We look for the biaxial strain in the (001) plane that gives AlGa2N3 (Cm) a minimum direct gap of 2.460 eV, to within 0.010 eV. Each run is a PBEsol+D3 calculation in SIESTA. Structure relaxation was done separately, with PBE. We may pick from -0.75, 0, +0.75 and +1.5 %. No other setting can be run.

We start at +0.75 %. The result is 2.387 eV. The result is too low. One run says nothing about direction. So -0.75 % is tried. The result is 2.513 eV. A straight line through the last two runs reaches the target near -0.12 %. The closest available setting is 0 %. It gives 2.463 eV. It meets the tolerance. In total the search took three runs.